At which biaxial strain in the (001) plane does the volume per atom of Al2InN3 (I-4m2) reach 11.667 Å³, within 0.020 Å³? PBEsol calculations in Quantum ESPRESSO 7.5 answer this. The accessible settings are limited to -4.5, -3, -1.5 and 0 %.

Run one, at 0 %: 11.979 Å³. The current value is too high, and stretching a crystal usually gives it more volume. This points to −1.5 % as the next setting. It gives 11.833 Å³. Drawing a straight line through the last two points puts the target near −3.2 %. At −3 %, the nearest available setting, the value is 11.666 Å³. The result lies close enough to 11.667 Å³, within the tolerance, and the search is complete.